# Searching crystals that contain sodium for a given elastic constant C11

The task is to pick, from 12 crystals that contain sodium, a crystal whose elastic constant C11 is 204.9 GPa, within 6.0 GPa. The elastic constant C11 is computed with MACE-MPA-0 in MACE 0.3.16, one candidate after another.

The formation energy values below come from earlier calculations, one for each candidate.

\begin{tabular}{lrr}
\hline
candidate & structure & formation energy (eV/atom) \\
\hline
Na4OsSN2 & P4/mmm & -0.3225 \\
NaSn2BiO6 & R3 & -1.6922 \\
NaScZr2O6 & Fm-3m & -2.7769 \\
NaTe2O6 & Fd-3m & -1.2496 \\
NaGaSi & P4/nmm & -0.0350 \\
KNaTaNbO6 & R3 & -2.6848 \\
NaZr2BiO6 & R3 & -2.7175 \\
Na2LaNdO4 & I-4m2 & -2.8102 \\
Na2TeO3 & P-3 & -1.6113 \\
Na2MnCoAs2 & P-4m2 & -0.3722 \\
NaLaBi & I4/mmm & -0.4954 \\
Na2Li2Ta3NbO12 & R3 & -2.7704 \\
\hline
\end{tabular}

Among crystals that contain sodium, the earlier results show a trend: a higher formation energy mostly comes with a lower elastic constant C11. This tells us where to look. For the first calculation I took Na2TeO3. The result is 73.6 GPa. Too low, so the next choice is NaScZr2O6, whose formation energy is lower at -2.7769 eV/atom. The result is 321.4 GPa. Since the result is too high, I moved to a crystal with a higher formation energy, namely NaSn2BiO6 (-1.6922 eV/atom), which gives 206.3 GPa. So this is the one, and the search ends after three runs.